Identifying a crystal with a prescribed band gap among crystals of space group Cm

The goal was to identify which of 12 crystals of space group Cm has a band gap of 0.70 eV to within 0.09 eV. For this purpose, the band gap was calculated with HSE06@PBE in GPAW, one candidate after another. The structures entering the calculations were taken from an earlier relaxation with r2SCAN.

For all candidates, the mean atomic mass is available in advance and is summarized below.

```
candidate    mean atomic mass (u)
Ta4Nb2O15                   54.74
Zn4Cd2Te3S3                 80.44
Cd6Te3Se2S                 103.94
W3MoO12                     52.47
Be5HgTe6                    84.27
Zn4Te3S                     84.55
Mg4Te3S                     64.01
Si11Ge                      31.80
AlGa2InSb4                  96.04
Mg3CdSe4                    62.65
ZnBeTeS                     58.51
Al3Ga2InN6                  34.94
```

Since earlier results for crystals of space group Cm show that a smaller band gap is mostly found where the mean atomic mass is higher, the search was directed accordingly.

The first candidate, Mg3CdSe4, gives a band gap of 2.83 eV.

As the value lies above the target, the search continued with AlGa2InSb4, which has a higher mean atomic mass of 96.04 u and gives 0.72 eV.

For AlGa2InSb4, we obtain 0.72 eV, which meets the target, so no further candidates were calculated beyond the two runs already made.